The target is an effective electron mass of 0.25 mₑ within 0.02 mₑ. Candidates are 9 crystals that contain sodium, calculated successively with PBEsol in VASP. Earlier calculations give the band gap of each candidate:

| candidate | structure | band gap (eV) |
|---|---|---|
| Na6I3N | Fm-3m | 0.589 |
| NaH | rock salt | 3.604 |
| BaNaZrBiO6 | F-43m | 1.433 |
| NaLi2F3 | P2_1/m | 7.468 |
| Na4Mg2Se3S | Fmm2 | 2.299 |
| Na3AsS3 | R3c | 2.104 |
| Na4H3Cl | Pm-3m | 3.231 |
| NaTaO3 | Fd-3m | 2.747 |
| Na2NbSbO6 | P4/mmm | 1.009 |

Earlier results show that crystals that contain sodium with a larger band gap mostly have a larger effective electron mass. The selection follows this trend.

1. First, Na4H3Cl is calculated: 0.48 mₑ.
2. To lower the result, the next candidate has a smaller band gap: BaNaZrBiO6 at 1.433 eV, yielding 0.34 mₑ.
3. Too high. A smaller band gap is needed, so Na6I3N (band gap 0.589 eV) is calculated, giving 0.20 mₑ.
4. From a straight line through the last two points, the target lies at a band gap near 0.890 eV. We calculate Na2NbSbO6 (1.009 eV) and obtain 0.26 mₑ.

This crystal is the one sought, and the search ends.